Mg (hcp): biaxial strain in the (11-20) plane required for a target mean nearest-neighbour distance

The biaxial strain in the (11-20) plane is sought at which Mg (hcp) has a mean nearest-neighbour distance of 3.1143 Å, within 0.0040 Å, using calculations with MEAM in LAMMPS. Calculations are available only at -3.6, -2.4, -1.2 and 0 %.

Starting at 0 %, the result is 3.1913 Å. It is known that stretching a crystal usually moves its atoms apart. As the current value is too high, the next run uses −2.4 % and gives 3.1400 Å. By a linear estimate from the last two runs, the target lies at about −3.6 %. The nearest setting, −3.6 %, yields 3.1151 Å. With this value inside the tolerance, no further runs are needed.